Calculations with PET-OMAD-S in UPET are used to find out at which pressure the maximum zone-centre phonon frequency without LO shift of NbN (rock salt) equals 450.3 cm⁻¹, within 0.4 cm⁻¹. Only the following settings are available for runs: 0, 1.5, 3 and 4.5 GPa.

We begin at 0 GPa and obtain 442.2 cm⁻¹. An initial calculation at the limit of the range gave a value below the target. Only settings in one direction are therefore left, and 1.5 GPa follows with 445.5 cm⁻¹.

If the value changes linearly, the target lies at about 3.7 GPa. So we take 3 GPa, the nearest setting, and find 448.1 cm⁻¹. A straight line through the last two runs reaches the target at about 4.3 GPa. The nearest available setting is 4.5 GPa, which gives 450.4 cm⁻¹. Since this is within the tolerance, the search is finished after four runs.

The table below lists every run described above, in the order in which it was carried out.

| pressure (GPa) | max. phonon at Γ, no LO shift (cm⁻¹) |
|---|---|
| 0 | 442.2 |
| 1.5 | 445.5 |
| 3 | 448.1 |
| 4.5 | 450.4 |